Out of 8 crystals of three elements, which one has a basal-plane phonon-limited resistivity at 300 K of 11.10 μΩ cm within 0.70 μΩ cm? Candidates are calculated one at a time with PBEsol in the unnamed code to answer this. The candidates and their Drude plasma energies, as obtained in earlier calculations, are as follows:

| candidate | structure | Drude plasma energy (eV) |
|---|---|---|
| TaNbC2 | P-4m2 | 5.7 |
| ZrTaB2 | P4/mmm | 6.3 |
| CaAl2Ga2 | P-3m1 | 5.1 |
| W2Si3Ge | P4mm | 2.8 |
| Y3Mg2In | P-3m1 | 2.6 |
| NiPdSi4 | P4/mmm | 5.5 |
| TiNb2N3 | P-6m2 | 2.8 |
| InCu2Sn | P-6m2 | 7.9 |

Among crystals of three elements, earlier results indicate that a higher Drude plasma energy usually goes with a lower basal-plane phonon-limited resistivity at 300 K. That trend is used to guide the search. First up is CaAl2Ga2, with a result of 21.67 μΩ cm. That is too high, so the next candidate should have a Drude plasma energy that is higher: ZrTaB2, with 6.3 eV. It gives 6.25 μΩ cm. Drawing a straight line through the two most recent results suggests a Drude plasma energy near 5.9 eV, so the next candidate is TaNbC2, with 5.7 eV, which yields 20.19 μΩ cm. Going by the results so far and the rule that guided the search, the crystal we want should have a Drude plasma energy somewhere between 5.7 eV and 6.3 eV, but none of the candidates still untried falls in that range. The closest result came from ZrTaB2, at 6.25 μΩ cm, so this is where the search ends after three runs.